**Tuning the strain normal to the plane of Al4Sb3As (Cm) by biaxial strain in the (010) plane**

This section asks which biaxial strain in the (010) plane gives Al4Sb3As (Cm) a strain normal to the plane of -1.0 %, within 0.1 %, and answers it with PBEsol calculations in VASP 6.6.1. Calculations can be done at -1.5, -0.75, +0.75 and +1.5 % and at no other setting.

At +0.75 %, the first run gives -0.5 %. It is known that a crystal that is stretched in a plane usually gets thinner across it. With the current value too high, the search continues at +1.5 %, which yields -0.9 %. The result lies close enough to -1.0 %, so the search stops after two runs.